Selection by effective hole mass from crystals of space group P3m1 that contain sulfur

This entry searches 10 crystals of space group P3m1 that contain sulfur for an effective hole mass of 0.341 mₑ within 0.010 mₑ, calculating one candidate at a time by PBEsol in the unnamed code.

Earlier calculations give the following values of band gap for the candidates.

```
candidate    band gap (eV)
MgZn2CdS4              1.6
Zn8Se3S5               1.4
ZnCd5Se3S3             0.6
Zn3HgSeS3              0.8
Zn6Te3Se2S             0.4
Zn3CdSeS3              1.3
Zn6Se5S                1.3
Zn5CdSe2S4             1.3
Mg3Zn3Se2S4            1.7
MgCdS2                 1.9
```

Earlier results for crystals of space group P3m1 that contain sulfur show that those with a larger band gap mostly have a larger effective hole mass, and I use this to guide the choice.

A first calculation, for Zn8Se3S5, gives an effective hole mass of 0.386 mₑ. Since the result lies above the target, I choose a candidate with a smaller band gap. It is Zn3CdSeS3 (1.3 eV), and the result is 0.332 mₑ. So this is the crystal the search was meant to find.